# Picking a crystal from crystals of four elements by its maximum zone-centre phonon frequency without LO shift

Which of 9 crystals of four elements has a maximum zone-centre phonon frequency without LO shift of 392 cm⁻¹, within 20 cm⁻¹? To find out, the maximum zone-centre phonon frequency without LO shift is calculated with PBE in VASP 6.6.1, one candidate at a time.

The table below lists the mean atomic mass of each candidate, which is already known.

| candidate | structure | mean atomic mass (u) |
|---|---|---|
| Ga4InSb2As3 | Imm2 | 86 |
| SiGeSn2O8 | Cmm2 | 39 |
| Zn2Cd2SeS3 | P3m1 | 66 |
| Ca2ZrTiO6 | Pmm2 | 32 |
| Al5CuWMo | P4/mmm | 60 |
| LuScAl2O6 | P-3m1 | 37 |
| CdHClO | P6_3mc | 41 |
| AlBPN | P3m1 | 21 |
| TiZn2GeO6 | R3 | 35 |

Earlier results for crystals of four elements offer a useful guide: among them, a higher mean atomic mass mostly goes with a lower maximum zone-centre phonon frequency without LO shift. That pattern shapes the choice of which candidate to try. For CdHClO, the first crystal tried, the result is 3646 cm⁻¹. Being too high, the result points towards a higher mean atomic mass, so Ga4InSb2As3 is tried next. Its mean atomic mass is 86 u, and it yields 242 cm⁻¹. The result falls short, which calls for a crystal with a lower mean atomic mass. The choice falls on Zn2Cd2SeS3, at 66 u, and the calculation gives 311 cm⁻¹. Being too low, the result points towards a lower mean atomic mass, so Al5CuWMo is tried next. Its mean atomic mass is 60 u, and it yields 384 cm⁻¹. This result is close enough to the target of 392 cm⁻¹, which makes this crystal the one sought.